Using PBE0 in VASP, I calculate the band gap of one candidate at a time until one of 12 crystals that contain selenium reaches 2.36 eV, within 0.06 eV. The geometries were fixed in advance by a relaxation with PBE, and these calculations used them as they were.

The following list shows the mean atomic mass of all candidates, which is available before the search begins.

```
candidate,structure,mean atomic mass (u)
Zn3CdTe2SeS,Cm,84
Zn6Se5S,Cm,68
Ti2Tl2AsPSe10,Cm,88
Zn2Hg2SeS3,P3m1,88
Cd6Se5S,Cm,92
Hg4TeSe3,P-43m,146
MgZn3TeSe2S,Pm,67
Hg6Se5S,Cm,136
RbK3Te4Se,Imm2,88
In8Te6SeS,Cmm2,112
RbK3Te4Se,Ima2,88
MgHg3Se2S2,P3m1,106
```

Earlier results for crystals that contain selenium show that those with a higher mean atomic mass mostly have a smaller band gap. I use this to guide my choice.

1. I start with Hg6Se5S, whose band gap comes out as 0.42 eV.
2. The value falls short of the target, so I move to Zn6Se5S, whose mean atomic mass of 68 u is lower. The calculation gives 3.06 eV.
3. To bring the value down, I go to a crystal with a higher mean atomic mass: Cd6Se5S (92 u). It gives 2.19 eV.
4. The result lies below the target. Next I take Ti2Tl2AsPSe10, with a lower mean atomic mass of 88 u, and obtain 2.34 eV.

This is the crystal I was looking for, so the search ends here.